Which share of Nb replaced by Ta gives Nb3WO8 (C2/m) a density of 9.079 g/cm³, within 0.200 g/cm³? Runs with r2SCAN in the unnamed plane-wave code are used to find it. Runs are available only at 0, 33.3, 66.7 and 100 %.

Run one is at 100 % and gives 10.244 g/cm³. The starting setting was the most extreme one available. Its value exceeded the target. Settings on the far side do not exist, so the search moved the other way. With 66.7 %, the value is 9.174 g/cm³. No further runs are needed. The tolerance is met.